The target is a band gap of 1.78 eV for Zr2N2O (P1), within 0.01 eV. To find the strain along [001] under uniaxial stress that gives it, runs with LDA in VASP 6.6.1 were made. Before these calculations, all structures had been relaxed with PBE. Calculations can only be run at -4.5, -3, -1.5 and 0 %.

The first run, at 0 %, gives 1.85 eV. A value that is too high, from a first run at an extreme setting, leaves settings on one side only. Next in line was -3 %, which gave 1.77 eV. This lies within the tolerance, and the search ends here.